The aim is to find, among 8 crystals of three elements, one with a formation energy of -1.001 eV/atom to within 0.030 eV/atom. Each candidate is calculated in turn with PBE in VASP 6.6.1. For every candidate, the mean atomic mass is known beforehand and given below.

```json
[
  {"candidate": "ZrIrP2", "structure": "P4/nmm", "mean atomic mass (u)": 86.35},
  {"candidate": "Ga4As3F3", "structure": "C2", "mean atomic mass (u)": 56.07},
  {"candidate": "CdSn3Te4", "structure": "Pm-3m", "mean atomic mass (u)": 122.37},
  {"candidate": "Ta2GeC", "structure": "Immm", "mean atomic mass (u)": 111.64},
  {"candidate": "Mn3OsSi3", "structure": "Pnma", "mean atomic mass (u)": 62.76},
  {"candidate": "HfSiGe", "structure": "Fdd2", "mean atomic mass (u)": 93.07},
  {"candidate": "MnCrO3", "structure": "R-3", "mean atomic mass (u)": 30.99},
  {"candidate": "Pd2SiGe", "structure": "P2_1/c", "mean atomic mass (u)": 78.39}
]
```

The choice is guided by earlier results for crystals of three elements: where the mean atomic mass is higher, the formation energy is mostly higher as well.

We begin with Ta2GeC, which gives -0.185 eV/atom.

To bring the value down, the next candidate has a lower mean atomic mass. This is Mn3OsSi3 at 62.76 u, giving -0.127 eV/atom.

Contrary to the rule of thumb, the result for Mn3OsSi3 is further from the target. So the mean atomic mass does not fully determine the outcome. The search goes on. Since the value is above the target, we turn to MnCrO3, with a lower mean atomic mass of 30.99 u. It returns -1.775 eV/atom.

Linear estimate from the last two results: a mean atomic mass of about 45.91 u. The nearest remaining candidate, Ga4As3F3 at 56.07 u, gives -1.013 eV/atom.

This crystal falls within the tolerance and is therefore the match. The search took four runs.